At what pressure does the mean nearest-neighbour distance of Si (diamond) come to 2.3365 Å, to within 0.0010 Å? I looked for it with Stillinger-Weber, run in LAMMPS. Any run would have to use one of 0, 1, 2 and 3 GPa.

I started at 0 GPa. That gives 2.3517 Å. Right now the value is too high. Since pressure usually brings the atoms closer together, I moved to 2 GPa. The value there is 2.3367 Å. That is within the tolerance, so the search stops here.